**Screening crystals that contain cobalt for a given density of states near the Fermi level**

The goal is a crystal with a density of states near the Fermi level of 0.943 states/eV per atom. A deviation of up to 0.030 states/eV per atom is accepted. There are 11 crystals that contain cobalt to choose from. We calculate them one by one with PBE in VASP. All structures were first relaxed with PBEsol. The calculations here used those structures.

We already know the mean atomic mass of every candidate. The values are listed here.

```
candidate  structure  mean atomic mass (u)
Co3Pd           Imm2                  70.8
CoNi6Pt       P4/mmm                  75.8
MnFeCo2         Pmmm                  57.2
CoCuAu2         C2/m                 129.1
VCoB2          I-4m2                  32.9
Co5Si3Ge2     P4/mmm                  52.4
Co2NiPt         Cmmm                  92.9
FeCoB2         I-4m2                  34.1
CoNiCu          I4mm                  60.4
CoPt2Rh         C2/m                 138.0
Co3Ag           Pmmn                  71.2
```

In earlier results for crystals that contain cobalt, the mean atomic mass and the density of states near the Fermi level mostly rise together. A higher mean atomic mass thus points to a higher density of states near the Fermi level. This guides the choice.

The first candidate is FeCoB2. Its density of states near the Fermi level comes out at 0.548 states/eV per atom.

This lies below the target. We therefore try CoNi6Pt, whose mean atomic mass is higher, at 75.8 u. Its result is 1.442 states/eV per atom.

A straight line through the last two results puts the target at a mean atomic mass of about 52.5 u. Of the crystals left, Co5Si3Ge2 comes nearest, with 52.4 u. It gives 0.586 states/eV per atom.

The last two results define a straight line. It meets the target at a mean atomic mass of about 62.2 u. CoNiCu, at 60.4 u, is nearest among those left. It yields 0.884 states/eV per atom.

Since the result is too low, Co3Pd comes next. Its mean atomic mass of 70.8 u is higher. The calculation gives 0.914 states/eV per atom.

This meets the target of 0.943 states/eV per atom, so the search ends here.